### Screening crystals that contain antimony by effective hole mass

Which of 10 crystals that contain antimony has an effective hole mass of 2.5 mₑ, to within 0.1 mₑ? We calculate the effective hole mass one candidate at a time with PBE in CP2K. All calculations start from structures relaxed with PBE+D3(BJ).

For each candidate the minimum direct gap is already known from earlier calculations:

| candidate | minimum direct gap (eV) |
|---|---|
| ZrSb2H2O6 (P-3m1) | 3.218 |
| TiSb2H2O6 (P-3m1) | 2.339 |
| TaSbF8 (Cmmm) | 2.533 |
| Nb2BiSbCl16 (C2) | 1.581 |
| Sb2AsPS6 (Cm) | 1.464 |
| KNbSb2O6 (P4mm) | 1.175 |
| ScSb3Te4Se2 (Pm) | 0.567 |
| TaSbCl8 (Cmmm) | 1.213 |
| LiNbSb2O6 (P4mm) | 1.105 |
| TaMo2SbO11 (R3m) | 2.785 |

For crystals that contain antimony, earlier results suggest that the minimum direct gap and the effective hole mass tend to rise together. That helps in choosing which candidate to try.

The first candidate is Sb2AsPS6, and its effective hole mass comes out as 0.8 mₑ.

The result is below the target. Next is TiSb2H2O6, with a larger minimum direct gap of 2.339 eV, which gives 2.1 mₑ.

A linear estimate from the last two results places the target near a minimum direct gap of 2.608 eV. The closest remaining candidate is TaSbF8, with 2.533 eV. It gives 1.9 mₑ.

With TaSbF8, we moved away from the target, which the rule of thumb did not predict. The minimum direct gap alone does not decide the outcome. The search continues. We need a higher value, so we choose TaMo2SbO11 with its larger minimum direct gap of 2.785 eV. It gives 2.4 mₑ.

The search ends here, since this crystal is the one sought.